The biaxial strain in the (0001) plane at which Co3NiSi4 (R3) attains a mean nearest-neighbour distance of 2.2921 Å, within 0.0020 Å, is sought through calculations with PBEsol in VASP 6.6.1. Results are available solely for -3, -2, -1 and 0 %.

The first run, at 0 %, gives 2.3057 Å. With the current value too high, the search moves to -1 %, because stretching a crystal usually moves its atoms apart. This setting gives 2.2931 Å. The target of 2.2921 Å is thus met within the tolerance.